**Adjusting pressure to reach a target lattice parameter c in GeTe (R3m)**

The question is at which pressure the lattice parameter c of GeTe (R3m) reaches 10.513 Å, within 0.040 Å. We answer it with r2SCAN calculations in VASP. For this question, the choice is limited to 0, 1.5, 3, 4.5 and 6 GPa, since those are the only settings at which runs are possible.

At 0 GPa, the result is 11.031 Å. The current value is too high, and pressure usually shortens the lattice parameters. This points to 3 GPa as the next setting. The run gives 10.511 Å. That result is close enough to the target, and the search ends.